We look for the biaxial strain in the (100) plane at which the minimum direct gap of Ge2N2O (Cmc2_1) reaches 2.50 eV, within 0.02 eV, using PBE in VASP 6.6.1. We can run at -2.4, -1.2, 0, +1.2 and +2.4 % only.

We start at 0 % and obtain 2.61 eV. The value is above the target. With only one point, the direction is unclear, so we try -2.4 % and get 2.71 eV. From a straight line through the two latest results, the target should lie near +2.6 %. The closest setting, +2.4 %, gives 2.36 eV. The results at 0 % and +2.4 % enclose the target, so +1.2 % comes next and yields 2.51 eV. Since this falls within the tolerance, no further run is needed.